At what biaxial strain in the (100) plane does the in-plane stress of SiGeO4 (P-42_1m) reach -7.79 GPa, to within 0.80 GPa? Calculations with PBEsol in VASP 6.6.1 answer the question. Only certain settings are open to the calculations here, namely -1.6, -0.8, +0.8 and +1.6 %.

Starting at -0.8 %, we obtain -3.85 GPa.

Because more stretching needs more tensile stress, a value that is too high points towards -1.6 %. Running that setting yields -7.70 GPa. That is within the tolerance, so the search stops here.